Among 13 crystals of space group I-42d, one is sought whose formation energy lies within 0.07 eV/atom of -1.75 eV/atom. Candidates are calculated one after the other, using LDA in SIESTA 5.4.2. Earlier calculations give the mean nearest-neighbour distance of each candidate. They are listed below.

```json
[
  {"candidate": "NaAlS2", "mean nearest-neighbour distance (Å)": 2.3708},
  {"candidate": "LiAlS2", "mean nearest-neighbour distance (Å)": 2.2872},
  {"candidate": "GaAgTe2", "mean nearest-neighbour distance (Å)": 2.6466},
  {"candidate": "SiPbAs2", "mean nearest-neighbour distance (Å)": 2.5144},
  {"candidate": "GaCuS2", "mean nearest-neighbour distance (Å)": 2.2585},
  {"candidate": "MgCdTe2", "mean nearest-neighbour distance (Å)": 2.7588},
  {"candidate": "TlCuTe2", "mean nearest-neighbour distance (Å)": 2.6290},
  {"candidate": "ZnGeAs2", "mean nearest-neighbour distance (Å)": 2.4357},
  {"candidate": "AlCuS2", "mean nearest-neighbour distance (Å)": 2.2609},
  {"candidate": "MgGeAs2", "mean nearest-neighbour distance (Å)": 2.4815},
  {"candidate": "AlAuS2", "mean nearest-neighbour distance (Å)": 2.3121},
  {"candidate": "NaBO2", "mean nearest-neighbour distance (Å)": 1.6727},
  {"candidate": "AgBO2", "mean nearest-neighbour distance (Å)": 1.7079}
]
```

Within crystals of space group I-42d, the formation energy is mostly higher where the mean nearest-neighbour distance is larger. Earlier results show this trend. It guides which candidate comes next.

Starting with MgCdTe2 gives -0.55 eV/atom. Above the target. The search turns to AlCuS2, whose mean nearest-neighbour distance is 2.2609 Å, a smaller value. Its result is -0.95 eV/atom. This is too high. A crystal with a smaller mean nearest-neighbour distance is next: AgBO2, with 1.7079 Å. It gives -1.77 eV/atom. The crystal meets the target. No further candidates are needed.